From a set of 14 crystals of space group Cm that contain nitrogen, a crystal with a longitudinal speed of sound of 7.203 km/s is sought, with a tolerance of 0.200 km/s. The longitudinal speed of sound is computed for one candidate at a time using PBEsol in VASP.

Values of the volume per atom from earlier calculations are available for each candidate and are shown in the table below.

| candidate | volume per atom (Å³) |
|---|---|
| B2PN | 8.574 |
| As2PN5 | 10.597 |
| AsP2N5 | 10.120 |
| B6PN5 | 6.774 |
| Ga3InN4 | 12.343 |
| AlInB3N5 | 8.201 |
| GaIn3N4 | 14.403 |
| Al2GaB3N6 | 8.219 |
| Al2PN | 14.735 |
| ScGa3N4 | 12.078 |
| B4P3N | 10.107 |
| AlGaB2N4 | 8.262 |
| Al2GaPN2 | 13.384 |
| Al4As2PN | 18.508 |

For crystals of space group Cm that contain nitrogen, previous results indicate that the longitudinal speed of sound is mostly lower where the volume per atom is larger. The next candidate is chosen on this basis.

For Al2GaB3N6, the first crystal considered, the calculation gives 10.467 km/s. This is too high, so a crystal with a larger volume per atom is chosen next: Ga3InN4, with a volume per atom of 12.343 Å³. It gives 6.695 km/s. A straight line through the last two results places the target at a volume per atom of about 11.788 Å³. Of the remaining candidates, ScGa3N4 comes closest, at 12.078 Å³, and gives 7.128 km/s. This crystal meets the criterion, and no further candidates need to be examined.